Question: which of 11 crystals of space group I-42m reaches a formation energy of -0.6079 eV/atom, within 0.1000 eV/atom? I compute candidates one by one using r2SCAN in VASP.

Earlier calculations give the mean nearest-neighbour distance of each candidate:

| candidate | mean nearest-neighbour distance (Å) |
|---|---|
| SrSn2PbO6 | 2.17 |
| Ag2HgSiTe4 | 2.64 |
| Au3AsS4 | 2.35 |
| KLaZr2O6 | 2.20 |
| KLaNb2O6 | 2.15 |
| Na2CaSiO4 | 1.89 |
| Ga2CdSiAs4 | 2.42 |
| In2CdSnAs4 | 2.63 |
| KHf2BiO6 | 2.18 |
| MgCu2GeSe4 | 2.43 |
| TiCoCu2Se4 | 2.41 |

Within crystals of space group I-42m, earlier results link a larger mean nearest-neighbour distance to a higher formation energy in most cases. I let this steer the search.

Starting with Ag2HgSiTe4, I obtain -0.1353 eV/atom. Too high. I pick In2CdSnAs4, with a smaller mean nearest-neighbour distance of 2.63 Å, and get -0.2980 eV/atom. That is too high, so I turn to a crystal with a smaller mean nearest-neighbour distance: MgCu2GeSe4, at 2.43 Å. It gives -0.5868 eV/atom. It matches the target of -0.6079 eV/atom, and I stop after three runs.